This search targets a transverse strain of -0.367 % (within 0.040 %) for BN (P6_3/mmc), varying the strain along [11-20] under uniaxial stress. All runs use GFN1-xTB in tblite 0.8.0. Runs can be performed at -2.4, -1.2, +1.2 and +2.4 %, but not at any intermediate setting.

We start at -1.2 %, which gives 0.184 %.

The value we have is too high, and a crystal that is stretched in one direction usually shrinks across it. This places the next run at +1.2 %, which returns -0.179 %.

By a linear estimate the target lies near +2.4 %. The nearest setting we can use is +2.4 %, which gives -0.381 %.

The result falls within the tolerance, and no further runs are needed.